# Matching a target change in volume per atom within point defects in crystals that contain selenium

One at a time, candidates from 12 point defects in crystals that contain selenium are calculated with PBE+D3(BJ) in VASP 6.6.1, until one shows a change in volume per atom of 3.051 % within 0.200 %. The following values of distance to the site's neighbours come from earlier calculations on the candidates.

| candidate | crystal structure | defect | mean distance to neighbours (Å) |
|---|---|---|---|
| Mo2SeS3 | Pmm2 | Cl-doped, cell of 24 atoms | 2.48 |
| WMoSe3S | P3m1 | P-doped, −2% biaxial strain in the (0001) plane, cell of 24 atoms | 2.42 |
| Al8Se7S | P3m1 | Te-doped, cell of 64 atoms | 2.62 |
| TiSe2 | CdI2 type | Nb-doped, −3.6% biaxial strain in the (0001) plane, cell of 27 atoms | 2.56 |
| PtSnSe2S2 | P3m1 | 25% Bi | 2.80 |
| W3MoTe2Se6 | Pmm2 | P-doped, cell of 24 atoms | 2.40 |
| W4Se5S3 | P3m1 | Mo-doped, cell of 36 atoms | 2.52 |
| Mo2Se3S | P3m1 | Bi-doped, cell of 24 atoms | 2.80 |
| VMoSe2S2 | P3m1 | Br-doped, cell of 24 atoms | 2.58 |
| Hf3Se5S | P3m1 | Ti-doped, cell of 36 atoms | 2.53 |
| WMo3Se4S4 | P3m1 | 6.25% As | 2.51 |
| ZrSnSe4 | P2/m | In-doped, cell of 24 atoms | 2.78 |

The choice is guided by a trend seen in earlier results for point defects in crystals that contain selenium: those with a larger distance to the site's neighbours mostly show a larger change in volume per atom.

The search starts with Ti-doped Hf3Se5S, whose change in volume per atom comes out as -1.189 %. To bring the value up, a crystal with a larger distance to the site's neighbours is chosen: PtSnSe2S2 with 25% Bi, at 2.80 Å. It gives 2.970 %. With this result the target is met, and the search among the crystals is complete.